**Matching a target electron affinity within a set of films that contain oxygen**

Sought: which of 11 films that contain oxygen has an electron affinity of 4.74 eV, within 0.10 eV. The electron affinity is calculated with PBEsol in Quantum ESPRESSO, one candidate at a time.

Earlier calculations give the following values of band gap for the candidates.

| candidate | crystal structure | film | band gap (eV) |
|---|---|---|---|
| AlGaO3(001) | C2/m | 16.7 Å | 1.9 |
| CaMoO4(001) | I4_1/a | 8.5 Å | 3.3 |
| Zr5Ti5Se2O18(100) | – | 10 Å, Se at the surface | 2.1 |
| ZnHgO2(11-20) | P3m1 | 10.0 Å | 0.7 |
| In2O3(110) | C2/m | 9.5 Å | 1.0 |
| MgHgO2(11-20) | P3m1 | 8.4 Å | 0.9 |
| Bi2TeO2(101) | I4/mmm | 7.6 Å | 0.9 |
| YAuO2(10-10) | P6_3/mmc | 15.3 Å | 2.6 |
| Ba2LiReO6(110) | Fm-3m | 5.7 Å | 2.2 |
| La2SO2(10-11) | P-3m1 | 6.2 Å | 3.1 |
| NaAlO2(11-20) | R-3m | 7.2 Å | 2.9 |

Previous results for films that contain oxygen indicate that a larger band gap mostly comes with a smaller electron affinity. Candidates were chosen with this in mind. A first calculation, for ZnHgO2(11-20), gives 5.47 eV. The value lies above the target. A larger band gap is therefore sought, and In2O3(110), at 1.0 eV, gives 5.07 eV. Above target, so the next candidate has a larger band gap: AlGaO3(001) at 1.9 eV, giving 4.76 eV. This crystal meets the target. The search was completed in three runs.